### Search over pressure for the energy of the first bright exciton of RuC3Br2O3 (C2/m)

Target: energy of the first bright exciton of RuC3Br2O3 (C2/m) at 4.013 eV ± 0.010 eV. Variable: pressure. Method G0W0+BSE, program VASP. Crystal structures were relaxed with HSE06+D3 before these calculations. Runs are available only at 0, 2, 4 and 8 GPa.

First run at 0 GPa gives 3.768 eV. Result of the first run is below the target. That run already sat at the limit of the range, so the search can only move one way. 4 GPa gives 4.039 eV. Bracketed by 0 GPa and 4 GPa. Run at 2 GPa, in between: 4.014 eV. This is within the tolerance around the target of 4.013 eV, so the search ends here after three runs. Interpolated setting for exactly 4.013 eV: about 1.99 GPa.